Which of these 11 crystals that contain antimony has a band gap of 0.52 eV, within 0.04 eV? I answered this with vdW-DF-cx calculations in Quantum ESPRESSO, one candidate after another. The crystal structures were relaxed beforehand with PBEsol, not with the method used here. Each candidate is listed with its mean atomic mass, known beforehand.

```
candidate          mean atomic mass (u)
Al2BSbAs2 (Imm2)                  56.06
BiSb (P2/c)                      165.37
AlIn3SbAs3 (Pmm2)                 89.75
AlIn3Sb2P2 (R3m)                  84.61
Na3SbS4 (I-43m)                   39.87
MgTiSb2S6 (R3)                    50.81
SnPbSbCl (R3m)                   120.78
AlIn3SbN3 (Pmm2)                  66.90
AlIn3SbP3 (Pmm2)                  73.27
Al2GaSbAs2 (Imm2)                 65.88
Al2InSbAs2 (Imm2)                 73.40
```

In earlier results for crystals that contain antimony, the mean atomic mass and the band gap mostly move in opposite directions, with a higher mean atomic mass usually meaning a smaller band gap. This guides my choice.

My first calculation is for Al2GaSbAs2. The result is 1.05 eV. That is too high, so I take a crystal with a higher mean atomic mass: AlIn3SbAs3, with 89.75 u. It gives 0.00 eV. Going by a straight line through the last two results, the target lies near a mean atomic mass of 77.93 u. The closest remaining candidate is Al2InSbAs2, at 73.40 u, which gives 0.53 eV. That matches the target of 0.52 eV, so the search ends here after three runs.